# Target Debye temperature among crystals of four elements

Sought is a crystal among 9 crystals of four elements whose Debye temperature is 144.3 K (within 10.0 K). Candidates are calculated one after the other with SevenNet-l3i5, using SevenNet. Values of mean nearest-neighbour distance, known for each candidate from previous calculations, are summarised in the following table.

```json
[
  {"candidate": "CoNiPt2Si4", "structure": "Pm", "mean nearest-neighbour distance (Å)": 2.3266},
  {"candidate": "CuAuSnBi", "structure": "P3m1", "mean nearest-neighbour distance (Å)": 2.7359},
  {"candidate": "Ta2Mo2CN", "structure": "I-4m2", "mean nearest-neighbour distance (Å)": 2.1382},
  {"candidate": "CaSc2SnO6", "structure": "R-3", "mean nearest-neighbour distance (Å)": 2.0988},
  {"candidate": "Si5GeSnC5", "structure": "P3m1", "mean nearest-neighbour distance (Å)": 1.9548},
  {"candidate": "PtSi5SnC5", "structure": "P3m1", "mean nearest-neighbour distance (Å)": 1.9403},
  {"candidate": "Ga2InAsP2", "structure": "Cm", "mean nearest-neighbour distance (Å)": 2.4318},
  {"candidate": "HfNiIrSi2", "structure": "Cccm", "mean nearest-neighbour distance (Å)": 2.4170},
  {"candidate": "ZrHf2SnS8", "structure": "R3m", "mean nearest-neighbour distance (Å)": 2.6151}
]
```

The candidates were chosen with the help of a trend seen in earlier results for crystals of four elements: where the mean nearest-neighbour distance is larger, the Debye temperature is mostly lower.

1. The first candidate is CoNiPt2Si4, for which 319.9 K is obtained.
2. With the result above the target, ZrHf2SnS8 is calculated next, as its mean nearest-neighbour distance of 2.6151 Å is larger. This yields 252.4 K.
3. Since the value is too high, a larger mean nearest-neighbour distance is looked for. CuAuSnBi (2.7359 Å) is chosen and gives 145.4 K.

This crystal is therefore the one that was sought, and the search ends after three runs.